Matching a target shear modulus among crystals of four elements

The search looked for a shear modulus of 158 GPa, within 6 GPa, among 11 crystals of four elements. Each candidate was calculated in turn in UPET at the PET-MAD-S 1.6 level. Below, each candidate is listed with its volume per atom, taken from earlier calculations.

```
candidate,structure,volume per atom (Å³)
ScZr5VTe2,Amm2,21.69
Cs2CdPbBr6,Fm-3m,37.73
CuPb4Se4S4,R3m,26.57
AlB2PN2,I-4m2,9.39
AlGa7Sb4As4,Pm,25.82
Al3In3Sb4As2,P3m1,29.95
TiWPC,P-6m2,12.41
CsKSnCl6,F-43m,29.90
Si4GePbN8,R3m,9.64
Cs2PdPt2S4,C2/m,27.41
Al3GaIn2P6,P31m,22.10
```

In earlier results for crystals of four elements, those with a larger volume per atom tended to have a lower shear modulus. Candidates were chosen with this in mind. The first candidate was Al3In3Sb4As2, whose shear modulus came out as 25 GPa. The result was too low, so a crystal with a smaller volume per atom was taken next: TiWPC, whose volume per atom is 12.41 Å³. It gave 132 GPa. A candidate with a smaller volume per atom was needed because the result was too low. AlB2PN2, with 9.39 Å³, gave 160 GPa. As this crystal met the target of 158 GPa, it was taken as the result of the search.